The question here is at which share of N replaced by Si the lattice parameter c of AcN (wurtzite) reaches 6.467 Å, within 0.010 Å. Calculations with PBEsol in the unnamed code are used to answer it. Within this work, runs are possible at 0, 5.56, 8.33 and 16.67 % and at no other settings.

At 5.56 %, the first run yields 6.283 Å. The value is too low. Which way to move is not yet known from one run, so 8.33 % is tried next and gives 6.339 Å. From a straight line through the last two points, about 14.7 % should reach the target. Running at the nearest setting, 16.67 %, gives 6.467 Å. Here the tolerance is met, and the search stops after three runs in total.